The task is to find, among 13 crystals of space group R-3m, a crystal with a transverse speed of sound of 1.833 km/s, within 0.100 km/s. Candidates are calculated one at a time with PBEsol in the unnamed code.

The mean atomic mass of each candidate is already known and is listed below.

```
candidate   mean atomic mass (u)
Mg2SeS                        40
SrCa                          64
GeSnS2                        64
Mg2Ni3N                       40
Ti3Mo2                        67
Pt4GeTe5                     149
Mg8TeSe4S3                    46
Ta6Al7                        98
Zr5Al2C3                      55
VMoC2                         43
Ca3La3Pb2                    119
Ta2BP                        101
TaNb3P4                       73
```

The choice of candidates follows a trend seen in earlier results for crystals of space group R-3m, where a higher mean atomic mass mostly goes with a lower transverse speed of sound.

The first candidate is TaNb3P4, with a calculated transverse speed of sound of 3.376 km/s. This is above the target, so the next candidate has a higher mean atomic mass: Ca3La3Pb2, with a mean atomic mass of 119 u. It gives 1.974 km/s. Too high. Moving to a higher mean atomic mass, the next candidate is Pt4GeTe5 (149 u), with a result of 1.864 km/s. The result agrees with the target of 1.833 km/s within the tolerance. The search ends with this crystal.